Finding the isotropic strain at which InP (zinc blende) reaches a target band gap

For InP (zinc blende), which isotropic strain brings the band gap to 1.24 eV? We accept a result within 0.02 eV. Calculations are done with r2SCAN, using the unnamed code. Only -3, -2.5, -1.5, -1 and 0 % can be used as settings.

First run: 0 %. Result: 1.02 eV.

As the first run was made at an end of the range and fell short, there is just one direction left to explore. Trying −1 % gives 1.20 eV.

The direction is right, so we keep going. At −1.5 %, the result is 1.29 eV.

The neighbours −1.5 % and −1 % enclose the target of 1.24 eV. Still, neither result is within the tolerance. The best available setting is −1 %, with 1.20 eV. A linear estimate places the target at roughly −1.22 %.